Runs with PBEsol in VASP determine the share of N replaced by O at which ZrHf2TiN4 (Cmmm) has a lattice parameter a of 6.2795 Å, within 0.0005 Å. Only the settings 0, 6.25, 12.5 and 25 % are available for this search.

The initial setting is 25 %, and the result is 6.2888 Å. The first result, from a setting at the end of the range, lies above the target. The remaining settings all lie on one side, and the search picks 6.25 % from them. This run returns 6.2813 Å.

A linear estimate from the last two runs puts the target near 1.7 %. The run at 0 %, the closest setting available, gives 6.2798 Å. This meets the target of 6.2795 Å within the tolerance, so no further run follows.